Tuning the minimum direct gap of Si2GeSn3N8 (Imm2) by biaxial strain in the (010) plane

Target: a minimum direct gap of 0.80 eV for Si2GeSn3N8 (Imm2), within 0.01 eV. Parameter: biaxial strain in the (010) plane. Method: PBEsol in GPAW. Calculations are available only at the following settings: -2.4, -1.6, -0.8 and 0 %.

At 0 %, the calculated value is 0.87 eV. Starting from an end setting gave a result that is too high. The search therefore proceeds in the one direction left open, to -1.6 %, where the result is 0.79 eV. This is within the tolerance, and the search ends. An interpolation between the runs places the exact value of 0.80 eV near -1.400 %.